Searching among single layers for a chosen effective hole mass

Which of 9 single layers has an effective hole mass of 0.225 mₑ, within 0.040 mₑ? We answer this by calculating candidates one by one with PBE+D3(BJ) in Quantum ESPRESSO 7.5. Earlier calculations provide the minimum direct gap of each candidate, and we list these values here.

| candidate | minimum direct gap (eV) |
|---|---|
| AuI | 1.96 |
| HgPbTe2 | 0.54 |
| Sn2Se3S | 0.89 |
| Bi2Sb4Te3Se6 | 1.13 |
| GaB3AsN3 | 0.75 |
| InBrO | 2.46 |
| PbI2 | 2.93 |
| Bi2S2O | 0.96 |
| GeSn3S8 | 1.23 |

Earlier results for single layers show that those with a larger minimum direct gap mostly have a larger effective hole mass. This guides the choice of the next candidate.

Starting with HgPbTe2, we obtain 0.103 mₑ.

This is too low, so we turn to a crystal with a larger minimum direct gap: GaB3AsN3, with 0.75 eV. It gives 0.253 mₑ.

This is the crystal that was sought, so the search ends here.